## Protocol: the pressure needed for a target volume per atom of Ce2AlRuO6 (P4/mmm)

Using VASP with PBEsol, I determine at which pressure the volume per atom of Ce2AlRuO6 (P4/mmm) is 10.994 Å³, to within 0.020 Å³. The set of settings I can compute is fixed to 0, 2.5, 5 and 10 GPa, and no other setting can be checked.

I begin with a run at 0 GPa and obtain 11.117 Å³.

The last run left the value too high. Given that pressure lowers the volume per atom, the next setting should be 5 GPa. With it I get 10.874 Å³.

I estimate the target at about 2.5 GPa with a straight line through the previous two runs. Running at 2.5 GPa, the nearest setting, I obtain 10.992 Å³.

The result lies within the tolerance. I end the search after three runs.